Search among crystals of space group R3m for a target band gap

It is to be determined which of 10 crystals of space group R3m reaches a band gap of 1.025 eV, with a tolerance of 0.100 eV. The calculations are run one candidate at a time in the unnamed code, with PBE0. The calculations were done on structures that had previously been relaxed with PBEsol.

For each candidate, the mean atomic mass is known beforehand. These values are listed here.

| candidate | mean atomic mass (u) |
|---|---|
| ZrHfSn2O6 | 60.3 |
| MgZnSe2 | 61.9 |
| SnPbTeS | 121.4 |
| Li4CuAuSb2 | 66.5 |
| ZrTiSn2O6 | 47.3 |
| ZnSiN2 | 30.4 |
| MgGaInO4 | 39.0 |
| MgZnO2 | 30.4 |
| Pb5Te2Se2S | 148.1 |
| Ti2Pt2SiGe | 97.8 |

Earlier results for crystals of space group R3m show that those with a higher mean atomic mass mostly have a smaller band gap. This was used to guide the choice of candidates.

The first candidate is MgZnO2, for which 3.901 eV is obtained. The value lies above the target, and a candidate with a higher mean atomic mass is taken: SnPbTeS (121.4 u), which gives 1.036 eV. The target of 1.025 eV is met within the tolerance, so this crystal is the one that was looked for.